The task is to find which of 13 films with (100) faces has an ionisation energy of 7.474 eV, within 0.100 eV. We shall calculate the ionisation energy with r2SCAN in the unnamed code, taking one candidate after another. Earlier calculations give the band gap for every candidate, as shown here.

| candidate | crystal structure | film | band gap (eV) |
|---|---|---|---|
| Bi2SO2(100) | Pnnm | 3.8 Å | 2.011 |
| Sr2ZrSnO6(100) | P4/mbm | 11.6 Å | 2.961 |
| Sr2TiSnO6(100) | I4/m | 5.6 Å | 3.633 |
| AlGa2As3(100) | Imm2 | 8.0 Å | 1.380 |
| Rb2SiI5Br(100) | I4mm | 11.8 Å | 0.734 |
| Ta2O5(100) | Cmmm | 3.9 Å | 3.513 |
| BAsO4(100) | I-4 | 6.9 Å | 4.069 |
| SiGe2Sn(100) | Pmn2_1 | 4.1 Å, H-capped | 2.174 |
| CaSO4(100) | Cmcm | 7.0 Å | 6.469 |
| YNbO4(100) | P2_1 | 15.3 Å | 3.138 |
| Al2Ga3Sb4As(100) | Imm2 | 8.6 Å | 0.765 |
| SrZrTiPbO6(100) | I-4 | 5.7 Å | 3.692 |
| AlIn2BN4(100) | I-4 | 11.4 Å | 0.431 |

For films with (100) faces, earlier results suggest that the ionisation energy is mostly higher where the band gap is larger. This is our guide in choosing the next candidate.

The search starts with AlGa2As3(100), for which we obtain 5.370 eV. That is too low, so we pick a crystal with a larger band gap: BAsO4(100), whose band gap is 4.069 eV. It gives 7.425 eV. That is close enough to the target of 7.474 eV, so the search ends with this crystal.